Finding the share of Ag replaced by Na that gives Ag2GeS3 (Cmc2_1) a target density

Target: a density of 2.263 g/cm³ ± 0.100 g/cm³ for Ag2GeS3 (Cmc2_1). The setting varied is share of Ag replaced by Na, and each run is a MACE-MPA-0 calculation in MACE 0.3.16. The available settings are limited to 0, 25, 50, 75 and 100 %.

At 25 %, the starting point, the result is 3.969 g/cm³.

This is too high, and a single run does not show which direction to take, so a second run is made at 50 %. It gives 3.368 g/cm³.

On a straight-line estimate the target falls at about 96 %, so the next run is at the nearest setting, 100 %. It gives 2.317 g/cm³.

This meets the target within the tolerance, and the search finished after three runs.